Which of 10 crystals that contain zinc has a formation energy of -2.4329 eV/atom, within 0.0900 eV/atom? The formation energy is calculated with LDA in VASP 6.6.1, one candidate at a time. Earlier calculations already give the mean nearest-neighbour distance of each candidate:

| candidate | mean nearest-neighbour distance (Å) |
|---|---|
| KZnCO3F (P-6m2) | 1.66 |
| MgZnO2 (Imma) | 2.09 |
| GdZn (CsCl type) | 3.02 |
| ZnBeGe2As2P2 (C2) | 2.24 |
| ZnAg (R-3m) | 2.71 |
| ZnSiAs2 (I-42d) | 2.37 |
| ZnAu3 (R-3m) | 2.71 |
| Mg3ZnO4 (P3m1) | 1.95 |
| MgZn2As2P4 (P-42m) | 2.44 |
| MgZnO2 (Fd-3m) | 2.09 |

Earlier results for crystals that contain zinc show that those with a larger mean nearest-neighbour distance mostly have a higher formation energy, which helps guide the choice. First up is ZnAu3, which gives -0.0885 eV/atom. Too high, so the next pick has a smaller mean nearest-neighbour distance. That is Mg3ZnO4, at 1.95 Å, and it comes out at -2.6590 eV/atom. Too low, so the next pick has a larger mean nearest-neighbour distance. That is MgZnO2 (Imma), at 2.09 Å, and it comes out at -2.3809 eV/atom. This crystal fits the target, and the search ends here.